### HfB2 (P6/mmm): matching a target electron mean free path at 300 K by varying the strain along [0001] under uniaxial stress

The task was to set the strain along [0001] under uniaxial stress so that HfB2 (P6/mmm) had an electron mean free path at 300 K of 47.05 nm, within 0.10 nm. Calculations with r2SCAN in the unnamed code answered it. The answer had to come from runs at -2.4, -1.6, -0.8 and 0 %. Those were the only settings allowed.

At 0 %, the first run gave 45.88 nm. The first run sat at the edge of the available settings, and its value came out too low. That left one side to search. −1.6 % came next and gave 48.00 nm. A straight line through the last two runs reached the target at about −0.88 %. The nearest available setting was −0.8 %. It gave 47.10 nm. The target was 47.05 nm, and this result fell within the tolerance. The search ended.

Here is the full record of runs, from first to last.

| strain (%) | electron mean free path at 300 K (nm) |
|---|---|
| 0 | 45.88 |
| −1.6 | 48.00 |
| −0.8 | 47.10 |